One candidate at a time, the elastic constant C33 of 14 crystals that contain germanium is calculated with r2SCAN in the unnamed plane-wave code until one comes to 374.33 GPa within 20.00 GPa. For each candidate, the volume per atom from earlier calculations is as follows.

```json
[
  {"candidate": "WSiGe (I4mm)", "volume per atom (Å³)": 14.225},
  {"candidate": "ZnCu2GeSe4 (I-42m)", "volume per atom (Å³)": 21.770},
  {"candidate": "SrGe4 (I4/mmm)", "volume per atom (Å³)": 22.628},
  {"candidate": "HfNbGe2 (P4/mmm)", "volume per atom (Å³)": 18.886},
  {"candidate": "Mo2GeC (P-6m2)", "volume per atom (Å³)": 12.923},
  {"candidate": "KGeSb (P6_3mc)", "volume per atom (Å³)": 32.149},
  {"candidate": "ThOs2Ge2 (I4/mmm)", "volume per atom (Å³)": 18.390},
  {"candidate": "GeO2 (P4_2/mnm)", "volume per atom (Å³)": 9.306},
  {"candidate": "TiWGe2 (P4mm)", "volume per atom (Å³)": 15.521},
  {"candidate": "GeSn2C (P-4m2)", "volume per atom (Å³)": 21.871},
  {"candidate": "Cr3Ge2 (P-6m2)", "volume per atom (Å³)": 13.680},
  {"candidate": "ZnGeAs2 (I-42d)", "volume per atom (Å³)": 22.546},
  {"candidate": "GeSnO4 (I4_1/a)", "volume per atom (Å³)": 10.348},
  {"candidate": "TaWSi2Ge2 (P4/mmm)", "volume per atom (Å³)": 14.702}
]
```

In crystals that contain germanium, as earlier results show, a lower elastic constant C33 mostly accompanies a larger volume per atom. The search uses this as a guide.

Starting with HfNbGe2, the calculated elastic constant C33 is 317.86 GPa.

As the value is below the target, TiWGe2 is chosen next for its smaller volume per atom of 15.521 Å³. It yields 355.26 GPa.

The search ends with this crystal, which meets the target after two runs.